### Finding the strain along [110] under uniaxial stress that gives Ta2ZnO6 (P4_2/mnm) a chosen minimum direct gap

The aim is to find the strain along [110] under uniaxial stress at which Ta2ZnO6 (P4_2/mnm) has a minimum direct gap of 2.81 eV, to within 0.01 eV. Each trial setting is calculated with PBE using VASP. Runs are available at -2.4, -1.6, -0.8 and 0 % and at no other settings.

Starting at 0 %, we get a result of 2.85 eV. With the first run at a limit of the range and its value too high, the remaining choices all lie on one side. The run at -0.8 % yields 2.82 eV. That is within the tolerance, and the search stops here, after two runs in total.